Screening crystals of space group R3m by shear modulus

In this exercise, the shear modulus of 9 crystals of space group R3m is calculated one candidate at a time, using SevenNet-l3i5 in SevenNet, until one comes within 2.00 GPa of 79.05 GPa.

The following table gives the mean nearest-neighbour distance for each candidate, as found in earlier calculations.

```
candidate,mean nearest-neighbour distance (Å)
GaCdSbSe,2.6014
HfTiCO,2.2099
In7As3P4,2.6014
Ti3NbCo8,2.4825
AlW3MoS8,2.3383
TaNb3Co8,2.5017
AlBAs2,2.2229
SiSn2Pb,2.7075
Zn2AlInP2S2,2.3773
```

Earlier results for crystals of space group R3m show that those with a larger mean nearest-neighbour distance mostly have a lower shear modulus, and we use this to guide the choice.

Our first candidate, AlBAs2, gives 33.15 GPa. The value lies below the target, and the next choice is therefore HfTiCO, with a smaller mean nearest-neighbour distance of 2.2099 Å. Its result is 80.06 GPa. As this falls within the tolerance, the search ends with this crystal, after two runs in total.